## Finding the biaxial strain in the (001) plane that gives AlInAs2 (P-4m2) a chosen mean nearest-neighbour distance

The aim here is a mean nearest-neighbour distance of 2.523 Å for AlInAs2 (P-4m2), to within 0.001 Å, by adjusting the biaxial strain in the (001) plane. Each trial is a calculation with PET-MAD-S 1.6 in UPET. Only the following settings can be computed: -1, 0, +1 and +2 %.

Starting at 0 %, the calculation returns 2.514 Å.

The value so far is too low. Since stretching a crystal usually moves its atoms apart, the next setting to try is +1 %, on the side this points to. It gives 2.522 Å.

The target of 2.523 Å has now been reached closely enough, and the search finishes after two runs.